At which biaxial strain in the (0001) plane does the band gap of SiGe (wurtzite) come to 0.550 eV, to within 0.020 eV? This question is addressed through HSE06 calculations carried out in PySCF. The geometries were not relaxed in the present calculations. They had been relaxed earlier with PBEsol. It should be noted that results can be obtained only at 0, +1, +2 and +3 %.

The initial run was made at +1 % and produced 0.941 eV. As the value is too high and the direction of the dependence is not yet known, a second run followed at 0 %, with the result 1.010 eV. The last step went in the wrong direction, so the next run was made on the other side, at +3 %. It gave 0.546 eV. The tolerance is met, and the search is accordingly closed. If the runs are interpolated, 0.550 eV exactly is expected at approximately +2.98 %.